The mean nearest-neighbour distance of LaPt5 (P6/mmm) depends on the shear strain between [1-100] and [11-20]. Using PBE in SIESTA, we search for the setting that brings it to 2.764 Å, within 0.002 Å. Runs are available at 0, +1.8, +3.6 and +5.4 % and at no other settings.

We begin at 0 % and obtain 2.792 Å.
An initial value above the target, obtained at the limit of the range, left settings on only one side to try. Next was +3.6 %: 2.765 Å.
This result lies within the tolerance of the target, and the search ends here.